The exercise asked at which biaxial strain in the (0001) plane the mean nearest-neighbour distance of WMoSiC (P3m1) reached 2.2924 Å, within 0.0006 Å. Calculations with PET-MAD-S 1.6 in UPET were used to answer it. Runs could be carried out only at -2, -1, 0, +1 and +2 %, so the search was restricted to these settings.

A first run was made at 0 %. It gave 2.2896 Å. The result so far was too low. Since stretching a crystal usually moves its atoms apart, the next run used +2 %, which gave 2.2959 Å.

A straight line through the last two runs reached the target at about +0.9 %. The nearest available setting was +1 %, which gave 2.2923 Å. The value was within the tolerance of the target, which ended the search.